Using PBE in SIESTA 5.4.2, we look for the pressure at which the minimum direct gap of Na2NbNO6 (R32) comes to 1.98 eV, with a tolerance of 0.02 eV. The calculations use crystal structures that we relax beforehand with PBEsol. The calculations are possible at 0, 2.5, 5, 7.5 and 10 GPa and at no other setting.

The first run, at 0 GPa, gives 2.11 eV. I start at one end of the range, and the result is too high. This leaves settings on one side only. With 2.5 GPa, the value becomes 1.99 eV. This meets the target of 1.98 eV within the tolerance, and the search finishes after two runs.